# Searching crystals of space group Imm2 for a target longitudinal speed of sound

We calculate the longitudinal speed of sound of 9 crystals of space group Imm2 one after another, with EAM in LAMMPS, until one lands within 0.04 km/s of 4.34 km/s.

The following list shows the mean atomic mass, known for all candidates.

| candidate | mean atomic mass (u) |
|---|---|
| FeCoPd | 73.7 |
| FeCoNi | 57.8 |
| CoNiCu2 | 61.2 |
| FeNiPt | 103.2 |
| CoCuAg | 76.8 |
| Ni3Au | 93.3 |
| Ni2PdPt2 | 122.8 |
| FeCoPt | 103.3 |
| Co2NiCu | 60.0 |

Among crystals of space group Imm2, earlier results show that a higher mean atomic mass mostly goes with a lower longitudinal speed of sound. This guides the choice.

For FeCoPt, the first candidate, the calculation gives 4.26 km/s. The result falls short of the target. We move to a lower mean atomic mass and pick FeNiPt (103.2 u), which gives 4.23 km/s. The result for FeNiPt breaks the expected trend and moves away from the target, so more than the mean atomic mass counts. Since the value is too low, we choose Ni3Au, whose mean atomic mass is lower at 93.3 u. Its result is 4.03 km/s. For Ni3Au, the value moves the wrong way. The mean atomic mass alone does not settle the outcome. Since the value is too low, we choose CoCuAg, whose mean atomic mass is lower at 76.8 u. Its result is 4.35 km/s. This is the crystal sought. The search takes four runs in all.